At which biaxial strain in the (0001) plane does the isotopically pure lattice thermal conductivity at 300 K of ScAlN2 (R-3m) come to 30.8 W/(m K), within 0.7 W/(m K)? This is answered with PBEsol in VASP. The calculations cover only the settings -1.6, -0.8, 0, +0.8 and +1.6 %.

A first run is made at 0 %. The result is 26.1 W/(m K). The result is too low, but one run cannot show which way to move. A second run at -0.8 % gives 29.3 W/(m K).

This is closer, but still short of the target. The next run goes on to -1.6 %. It gives 32.8 W/(m K). Neither -1.6 % nor -0.8 % reaches 30.8 W/(m K) within the tolerance, though the target lies between their results. These two settings are neighbours, so no setting fits. Of the two, -0.8 % is closer, with 29.3 W/(m K). A straight line through both results meets the target near -1.14 %.